The search seeks, among 14 crystals with the Heusler structure, one with a maximum zone-centre phonon frequency without LO shift of 185 cm⁻¹ to within 5 cm⁻¹, calculating each candidate in turn with PBE in GPAW 26.7.0. Each candidate's mean atomic mass, known in advance, is given below.

```
candidate  mean atomic mass (u)
MnRh2Ge                   83.35
Li2AlAg                   37.18
NbAlRu2                   80.51
Li2MgPb                   61.35
Al2CoPt                   76.99
AlNi2Mo                   60.08
ZnCo2Ge                   63.97
Al2CoAg                   55.19
Al2CoCu                   44.11
TiCo2Hg                   91.58
Ta2RuRe                  162.29
MgCd2Ag                   89.25
LiCd2Ru                   83.21
Al2CoAu                   77.47
```

In earlier results for crystals with the Heusler structure, those with a higher mean atomic mass mostly showed a lower maximum zone-centre phonon frequency without LO shift. Candidates are chosen with this in mind.

The first calculation, of Al2CoPt, yields 317 cm⁻¹. To lower the result, Ta2RuRe, with a higher mean atomic mass of 162.29 u, is calculated next: 185 cm⁻¹. The search ends here, as this crystal fulfils the requirement.